Which of 11 crystals of space group C2/m has a formation energy of −2.2490 eV/atom, within 0.1000 eV/atom? Candidates were calculated one at a time with SevenNet-l3i5 in SevenNet.

Each candidate's mean atomic mass, known beforehand, is given in the table below.

| candidate | mean atomic mass (u) |
|---|---|
| Mg4ZrHfO8 | 35.4 |
| KCu7O4 | 45.7 |
| HfRuPb2O6 | 79.0 |
| PdBi2 | 174.8 |
| Cd4PbSe5 | 105.2 |
| Zn13Cr | 64.4 |
| ZrHf2TiO8 | 52.0 |
| Sn2Te5 | 125.1 |
| InCuO | 64.8 |
| Sc3InN4 | 38.2 |
| Sr2HfSnN4 | 66.1 |

Earlier results for crystals of space group C2/m showed that those with a higher mean atomic mass mostly had a higher formation energy. This guided the choice of candidates.

The calculation for Cd4PbSe5, taken first, gave −0.4966 eV/atom. The result was too high. Next came KCu7O4, with a lower mean atomic mass of 45.7 u, which gave −0.5392 eV/atom. Since the value exceeded the target, Mg4ZrHfO8, with its lower mean atomic mass of 35.4 u, was taken next, giving −2.9679 eV/atom. By a straight line through the last two points, the target lay at a mean atomic mass of about 38.4 u. Among the remaining candidates Sc3InN4 was nearest (38.2 u) and gave −1.3793 eV/atom. Search stopped after four runs. The results and the guiding rule placed the mean atomic mass of the wanted crystal between 35.4 u and 38.2 u. No candidate left untried had a mean atomic mass in that interval. Closest result: Mg4ZrHfO8, with −2.9679 eV/atom.